Here, 10 crystals that contain molybdenum are candidates, and the task is to find one whose density of states near the Fermi level is 0.32 states/eV per atom, within 0.01 states/eV per atom. Density of states near the Fermi level is calculated for each in turn with r2SCAN in the unnamed plane-wave code. All calculations start from structures relaxed with PBEsol. For every candidate, the mean atomic mass is known in advance:

| candidate | structure | mean atomic mass (u) |
|---|---|---|
| TiNi2Pt2Mo | Cm | 108.56 |
| CrMo3C2N2 | P-6m2 | 48.99 |
| TaWMo3 | Cm | 130.53 |
| VMoN2 | P-6m2 | 43.73 |
| Ti3MoCN3 | Amm2 | 36.70 |
| Ti2WMoSi4 | Pmm2 | 60.98 |
| TiMo | CsCl type | 71.91 |
| HfMo2Si2N5 | R3m | 49.66 |
| NbMoN2 | P-3m1 | 54.22 |
| FeMoSi2 | P2_1 | 51.99 |

Guiding the choice here is a trend from earlier results for crystals that contain molybdenum, in which a higher mean atomic mass mostly comes with a higher density of states near the Fermi level. First, TiNi2Pt2Mo is calculated, giving 0.63 states/eV per atom. TiMo follows, as its mean atomic mass of 71.91 u is lower and the last result was too high. The result is 1.64 states/eV per atom. Against the rule of thumb, TiMo lies further from the target, which shows that mean atomic mass alone does not decide. The search continues. Since the result is too high, Ti3MoCN3 is chosen for its lower mean atomic mass (36.70 u). It gives 0.32 states/eV per atom. This matches the target of 0.32 states/eV per atom within the tolerance, and after three runs the crystal sought has been found.